**Young's modulus among crystals of space group Amm2**

Which of 10 crystals of space group Amm2 has a Young's modulus of 68 GPa, within 5 GPa? The Young's modulus is calculated with SevenNet-0 in SevenNet, one candidate at a time.

Earlier calculations give the volume per atom of each candidate, listed below.

| candidate | volume per atom (Å³) |
|---|---|
| In4SbP3 | 28.9 |
| Mn3Ga2Fe3 | 12.0 |
| MgZnGe4O10 | 11.1 |
| MgCoAu | 15.7 |
| KMg3ZnAsO3 | 18.6 |
| Sr3CaHF7 | 16.1 |
| Ta2NbP3 | 16.0 |
| ZrTaSi4 | 16.0 |
| SrCaTa2O6 | 12.6 |
| Nb3CoPd2Ge3 | 15.6 |

Earlier results show a trend for crystals of space group Amm2. Those whose volume per atom is larger mostly have a lower Young's modulus, and this guides the selection.

We start with Mn3Ga2Fe3: 95 GPa. To bring the value down, Nb3CoPd2Ge3 is chosen for its larger volume per atom of 15.6 Å³. It yields 93 GPa. Too high. Next is KMg3ZnAsO3, whose volume per atom is larger at 18.6 Å³. Result: 57 GPa. Linear estimate from the last two results: a volume per atom of about 17.7 Å³. Nearest remaining candidate: Sr3CaHF7 (16.1 Å³). Result: 71 GPa. The search therefore ends: this is the crystal sought.